# Biaxial strain in the (001) plane required for a given in-plane stress in AlAs (rock salt)

At which biaxial strain in the (001) plane does the in-plane stress of AlAs (rock salt) reach -2.81 GPa, within 0.60 GPa? This is determined by calculations with PBE in CP2K. Runs are possible only at the following settings: -3, -1.5, +1.5 and +3 %.

Starting at +1.5 %, a value of 2.53 GPa is found.

Because more stretching needs more tensile stress, and the value obtained so far is too high, the search was moved to -3 %. This run gave -6.53 GPa.

A straight line through the last two runs reaches the target at about -1.2 %. The nearest available setting, -1.5 %, gives -3.07 GPa.

This meets the target of -2.81 GPa within the tolerance. No further runs were made.